Here we search for one setting. What share of Al replaced by Sc brings the formation energy of Al4GaInN6 (Cm) to −1.0522 eV/atom? We accept any result within 0.0200 eV/atom. The runs use CP2K with PBEsol. Runs are possible at 0, 25, 50, 75 and 100 %, and at no other setting.

The first run is at 50 %. It gives −1.1504 eV/atom. We are too low, and one point says nothing about the slope. Next we run at 0 %, and get −1.0594 eV/atom. That meets the tolerance. No further runs are needed.